Which of the crystals that contain germanium has the refractive index at 589 nm with excitons we want

The task is to find, among 10 crystals that contain germanium, one with a refractive index at 589 nm with excitons of 2.299, give or take 0.020. Candidates are calculated one by one with HSE06+BSE in VASP. The crystal structures had already been relaxed with HSE06 before these calculations were made.

Earlier calculations already give the energy of the first bright exciton of each candidate, as the table below shows.

| candidate | structure | first bright exciton (eV) |
|---|---|---|
| ZrHfSiGeO8 | I-4m2 | 6.2 |
| BaGeF6 | R-3m | 7.1 |
| GeS2 | I-42d | 3.3 |
| ZrGeO4 | I4_1/a | 5.5 |
| GeO2 | I-42d | 4.7 |
| TiZn2GeO6 | R3 | 4.0 |
| TiGeO4 | I-4m2 | 3.8 |
| Sc2GeSnO7 | Cm | 5.0 |
| Zr2SiGeO8 | I-4m2 | 5.9 |
| Sc2Ge2O7 | C2/m | 5.5 |

Among crystals that contain germanium, a higher energy of the first bright exciton has usually gone together with a lower refractive index at 589 nm with excitons. That pattern steers the search.

Beginning with TiZn2GeO6, we obtain a refractive index at 589 nm with excitons of 2.229. That is too low, so the next candidate should have a lower energy of the first bright exciton: TiGeO4, with 3.8 eV. It gives 2.292. TiGeO4, at 2.292, meets the target, which brings the search to an end after two runs.